For KScZr2O6 (Pmm2), the pressure is varied until the volume per atom is within 0.07 Å³ of 13.32 Å³. All runs use PET-OMAD-S in UPET. No runs are provided outside the set 0, 3, 6 and 12 GPa.

The search starts at 0 GPa, which gives 14.12 Å³.

The current value is too high. Since pressure lowers the volume per atom, the next setting is 6 GPa, which gives 13.31 Å³.

That lies within the tolerance, so no further runs are made.

An exact value of 13.32 Å³ corresponds, by interpolation, to about 5.93 GPa.